# Screening crystals that contain arsenic by minimum direct gap

Our task is to find, among 10 crystals that contain arsenic, a crystal with a minimum direct gap of 1.7 eV, within 0.1 eV. Each candidate gets its own PBE0@PBE calculation in GPAW. Before these calculations, we relax the crystal structures with a different method, PBEsol.

Here is the mean atomic mass for all the candidates, known before we begin:

```
candidate        mean atomic mass (u)
Al5GaAs6 (Pmm2)                  54.5
Y2AsN (P3m1)                     66.7
Al2GaAsP2 (Cm)                   43.4
Ca3AsN (Pm-3m)                   41.8
Ga4SbAsP2 (Cm)                   67.2
Ga6SbAs2P3 (Cm)                  65.2
In7As3P4 (Cm)                    82.3
Ba3SbAs (Pm-3m)                 121.7
Al2GaAs2P (Cm)                   50.8
AlGaSbAs (R3m)                   73.3
```

Among crystals that contain arsenic, a higher mean atomic mass mostly goes with a smaller minimum direct gap, judging by earlier results. That guides our choice here.

Our first calculation, for Al2GaAsP2, gives a minimum direct gap of 3.0 eV. Too high. We move to a higher mean atomic mass and take In7As3P4, whose mean atomic mass is 82.3 u. It gives 1.5 eV. A straight line through the last two results aims at a mean atomic mass near 77.1 u. So we run AlGaSbAs, whose mean atomic mass of 73.3 u is the closest left, and get 1.6 eV. That is the one we want, so we stop the search after three runs.